At which strain along [0001] under uniaxial stress does the density of HfTaN2 (P-6m2) reach 14.77 g/cm³, within 0.01 g/cm³? Calculations with PBEsol in Quantum ESPRESSO 7.5 answer this. Runs are possible at 0, +0.5, +1 and +1.5 %, and not at any setting in between.

Starting at 0 %, the calculation gives 14.81 g/cm³. It is known that stretching a crystal usually lowers its density. As the value obtained so far is too high, the search moves to +1 %, and the result there is 14.73 g/cm³.

A straight line through the last two runs reaches the target at about +0.50 %. The nearest available setting is +0.5 %, which gives 14.77 g/cm³. This is within the tolerance of the target, so the search ends after three runs.